# Finding a given longitudinal speed of sound among crystals of two elements

The question is which of 15 crystals of two elements has a longitudinal speed of sound of 5.928 km/s, within 0.100 km/s. The longitudinal speed of sound is calculated with PBE in the unnamed plane-wave code, one candidate at a time.

For each candidate, the volume per atom is known from previous calculations:

```
candidate            volume per atom (Å³)
CdF2 (fluorite)                     13.73
Ga2O3 (R-3c)                        10.06
SrAl2 (cubic Laves)                 23.73
Li2S (P6_3/mmc)                     14.21
SiC (P-6m2)                         11.08
RuSb2 (Pnnm)                        21.85
MoTe2 (Pa-3)                        25.76
ZrO2 (P2_1/c)                       12.02
GaN (zinc blende)                   11.76
NbZn2 (cubic Laves)                 15.08
GeO2 (P3_221)                       14.40
HfB2 (P6/mmm)                        9.96
NbMo5 (P2/m)                        16.12
FeAs2 (Pnnm)                        15.28
Fe4N (Pm-3m)                        10.86
```

In earlier results for crystals of two elements, the longitudinal speed of sound was mostly lower where the volume per atom was larger. I took this as the guide for the search.

First candidate: NbZn2, giving 5.592 km/s.

The result is below the target, so I took Li2S, with a smaller volume per atom of 14.21 Å³. It gives 5.876 km/s.

This crystal is the one being sought, so the search ends after two runs.